Searching crystals of two elements for a chosen mean nearest-neighbour distance

We searched 14 crystals of two elements for one with a mean nearest-neighbour distance of 2.8154 Å, within 0.0300 Å, computing the mean nearest-neighbour distance of each candidate in turn with LDA in CP2K.

For each candidate the mean atomic mass was known beforehand, as the table shows.

\begin{tabular}{lrr}
\hline
candidate & structure & mean atomic mass (u) \\
\hline
Si7C & R3 & 26.08 \\
CoSi2 & fluorite & 38.37 \\
GeSn & rock salt & 95.67 \\
Si3Sn & R3m & 50.74 \\
Si3Sn & P3m1 & 50.74 \\
Mg3Cd & P6\_3/mmc & 46.33 \\
TiH2 & fluorite & 16.63 \\
Y2O3 & P2\_1/m & 45.16 \\
TlSe & I4/mcm & 141.68 \\
SiSn & Pmma & 73.40 \\
Na2S & antifluorite & 26.01 \\
TiN & P6\_3/mmc & 30.94 \\
Ge4Sn & I-4m2 & 81.85 \\
AlSb & Pa-3 & 74.37 \\
\hline
\end{tabular}

Among crystals of two elements, a higher mean atomic mass has mostly gone with a larger mean nearest-neighbour distance in earlier results, and this guides which candidate to try.

We started with Ge4Sn, which gives 2.4854 Å. The result is under the target, so the next choice was GeSn, with its higher mean atomic mass of 95.67 u. It gives 2.8286 Å. With this the target of 2.8154 Å is met within the tolerance, and this crystal is the answer.